The question is which thickness of a film with (11-20) faces brings the mean nearest-neighbour distance of TiMoN2 (P-6m2) to 2.0501 Å within 0.0020 Å. I calculate this with MACE-MPA-0 in MACE 0.3.16. My calculations cover 4.3, 5.7, 7.1 and 8.5 Å and nothing else.

My first run is at 5.7 Å and yields 2.0284 Å.

The result lies below the target, but the direction is not yet clear from one run, so I try 7.1 Å. That gives 2.0491 Å.

With this, the search is done. The result is within the tolerance, and it took two runs.